We seek the biaxial strain in the (11-20) plane that brings the strain normal to the plane of WMo2N3 (P-6m2) to 1.51 %, within 0.10 %, using PBEsol calculations in VASP. Runs can be made only at -2, -1, +1 and +2 %.

First result, at +2 %, is −1.42 %. Result so far: too low. Known relation: a crystal that is stretched in a plane usually gets thinner across it. Next setting accordingly: +1 %. Value: −0.74 %.

By a straight line through the last two points, the target lies at about −2.3 %. Next run at −2 %, the nearest possible setting, gives 1.57 %. This is close enough to the target, and the search ends here after three runs.